# Biaxial strain in the (0001) plane required for a given density of WMo3S8 (P-6m2)

At what biaxial strain in the (0001) plane does the density of WMo3S8 (P-6m2) equal 5.57 g/cm³ to within 0.01 g/cm³? This is determined by PET-OMat-S+D3(BJ) calculations in UPET 0.3.1. Calculations are available only at the following settings: -1, 0, +1 and +2 %.

The first run, at 0 %, gives 5.75 g/cm³.

It is known that stretching a crystal usually lowers its density. With the present value too high, the next run uses +1 % and gives 5.66 g/cm³.

A straight line through the last two runs reaches the target at about +2.0 %. The nearest available setting is +2 %, which gives 5.57 g/cm³.

With this result the target of 5.57 g/cm³ is reached within the tolerance, and the search stops.